Among 10 crystals of space group C222, a crystal is sought whose effective hole mass is 0.098 mₑ, to within 0.010 mₑ. For this purpose the effective hole mass is calculated candidate by candidate with r2SCAN using VASP 6.6.1. The minimum direct gap of each candidate is known from earlier calculations and is listed in the table below.

| candidate | minimum direct gap (eV) |
|---|---|
| Ga6SbAsP4 | 1.15 |
| Al4Cu2AsPSe4 | 1.23 |
| Y2Sc5AlN8 | 0.58 |
| In6SbAsP4 | 0.47 |
| Al6AsP5 | 1.87 |
| Al5InAs6 | 1.85 |
| In6AsP5 | 0.87 |
| Ga6AsP5 | 1.81 |
| ZnBe2F6 | 6.72 |
| Zn6Te4SeS | 1.58 |

In earlier results for crystals of space group C222, the effective hole mass mostly rises with the minimum direct gap, a larger minimum direct gap going with a larger effective hole mass. This trend guides the selection. The first candidate is In6AsP5, for which an effective hole mass of 0.144 mₑ is obtained. The value is too high. The next candidate is therefore Y2Sc5AlN8, whose minimum direct gap is smaller, at 0.58 eV, and for which 0.359 mₑ is obtained. For Y2Sc5AlN8, the result departs from the target instead of approaching it. The minimum direct gap therefore cannot be the sole guide, and the search goes on. To lower the result, a crystal with a smaller minimum direct gap is required, and In6SbAsP4, with 0.47 eV, is selected. It gives 0.103 mₑ. This crystal meets the target of 0.098 mₑ within the tolerance and is thus the one that was sought. The search required three runs.